Searching crystals of four elements for a wanted effective hole mass

Goal: an effective hole mass of 1.571 mₑ, within 0.060 mₑ, among 15 crystals of four elements. The effective hole mass comes from r2SCAN calculations in VASP, one candidate at a time.

Earlier calculations already give the minimum direct gap for every candidate. These values are collected in the following table.

| candidate | structure | minimum direct gap (eV) |
|---|---|---|
| Y2TaNbO8 | P2 | 4.27 |
| Al2CuPSe2 | I-4m2 | 1.35 |
| Cd2SiH2O5 | Imm2 | 2.90 |
| ZnCd5SeS5 | P31m | 1.57 |
| TiZnGaIr | F-43m | 0.74 |
| InCdS2Cl | P2/m | 1.19 |
| Sc2AlInN4 | P3m1 | 2.11 |
| ScPb2SbO6 | P4/mmm | 2.76 |
| Hg2Pb6Se5S3 | Pm | 1.19 |
| YSc2InN4 | P2/m | 1.21 |
| TaNbAg2O6 | R3 | 2.34 |
| K2SnPbCl6 | P4/mmm | 1.49 |
| Ge3TeSeS | P3m1 | 0.78 |
| LaSc2AlO6 | Pmn2_1 | 4.14 |
| CaAlBiO | P6_3mc | 1.22 |

For crystals of four elements, earlier results suggest that a larger minimum direct gap mostly goes with a larger effective hole mass, and the choice of candidates follows this.

First candidate: K2SnPbCl6, with an effective hole mass of 0.141 mₑ. Since the value is too low, a larger minimum direct gap is needed. LaSc2AlO6 has 4.14 eV and gives 1.566 mₑ. This is the crystal that was looked for, so the search ends here.